## The mean nearest-neighbour distance of MgTe (rock salt) as a function of thickness of a film with (110) faces

For MgTe (rock salt), the thickness of a film with (110) faces is sought at which the mean nearest-neighbour distance comes to 2.7206 Å, with a tolerance of 0.0070 Å. Each run uses PET-OMAD-S as implemented in UPET 0.3.1. The available runs are restricted to the settings 4.2, 8.4, 12.5 and 16.7 Å.

A first calculation at 16.7 Å gives 2.8531 Å. Because the initial run was made at the extreme setting and its value was too high, the search could continue in one direction only. At 12.5 Å the value is 2.8263 Å. The last step moved in the right direction but not far enough. The next run, at 4.2 Å, goes further and gives 2.7227 Å. The value is within the tolerance of the target, so the search stops here, after three runs in total.